## Minimum direct gap of GaCuO2 (R-3m) as a function of biaxial strain in the (10-10) plane

For GaCuO2 (R-3m), the biaxial strain in the (10-10) plane is to be found at which the minimum direct gap equals 2.11 eV to within 0.01 eV. The question is answered by calculations with r2SCAN, using the unnamed code. No settings other than -0.5, 0, +0.5 and +1 % were considered in the calculations.

At 0 %, the first run yields 2.19 eV. As the value is too high and a single run gives no direction, a further run at -0.5 % is required. It gives 2.24 eV.

A straight line through the last two runs reaches the target at about +0.80 %. The nearest available setting is +1 %, which gives 2.07 eV. The last two runs, joined by a straight line, place the target at about +0.65 %. At +0.5 %, the nearest setting available, 2.13 eV is obtained. Between the neighbouring settings +0.5 % and +1 % the result passes through the target 2.11 eV, but neither setting gives a value within the tolerance. A straight line through the two results meets the target at about +0.67 %. The closer setting is +0.5 %, with 2.13 eV.

A complete record of the runs, arranged in the order in which they were made, is given in the table below.

| strain (%) | minimum direct gap (eV) |
|---|---|
| 0 | 2.19 |
| -0.5 | 2.24 |
| 1 | 2.07 |
| 0.5 | 2.13 |